This section describes a search for the biaxial strain in its plane at which the calculated electron affinity of Hf2SnSe3S3 (single layer) equals 5.601 eV within 0.020 eV. All runs used r2SCAN as implemented in VASP. Runs are available at -3, -1.5, 0, +1.5 and +3 % and at no other settings.

The first run, at -3 %, gives 5.295 eV. Since the first run was made at an extreme setting and the value obtained was too low, the remaining settings all lie on one side. Of these, -1.5 % is the next, and it gives 5.388 eV. A linear estimate based on the last two points places the target near +1.9 %. We therefore ran at +1.5 %, the closest setting available, and obtained 5.541 eV. From the last two runs, a linear estimate puts the target at approximately +2.7 %. At +3 %, the closest available setting, the value is 5.598 eV. This meets the target of 5.601 eV: at +3 %, the value is 5.598 eV. In total, four runs were required.